We look for the share of S replaced by Se that brings the volume per atom of ZnCd4S5 (Cm) to 25.450 Å³, allowing a deviation of 0.200 Å³. The runs are PBEsol calculations carried out in GPAW. Here the available settings are 0, 20, 60, 80 and 100 %, and results exist for no others.

The search opens with a run at 0 %, which gives 23.416 Å³. We started at one end of the available settings, and the value there is too low. Only the settings on the opposite side can help, so the next run uses 20 % and yields 24.026 Å³. The linear estimate from the last two runs is about 67 %, so the next run is at the nearest available setting, 60 %. It gives 25.352 Å³. Since this lies within the tolerance of the target value, we stop here, having made three runs in total.

For reference, all of these runs are collected in the following table in the order they were made.

```
share replaced (%),volume per atom (Å³)
0,23.416
20,24.026
60,25.352
```